**W (bcc): pressure needed for a given Fermi velocity**

At which pressure does the Fermi velocity of W (bcc) reach 8.360 ×10⁵ m/s, within 0.020 ×10⁵ m/s? PBEsol calculations in the unnamed code answer this. Calculations are available only at 0, 4, 8, 12 and 16 GPa.

First run: 0 GPa, giving 8.254 ×10⁵ m/s.
Because the first run, at the end of the range, gave too low a value, all remaining candidates lie on one side. The next is 4 GPa, with a result of 8.351 ×10⁵ m/s.
The result lies within the tolerance, and the search stops here.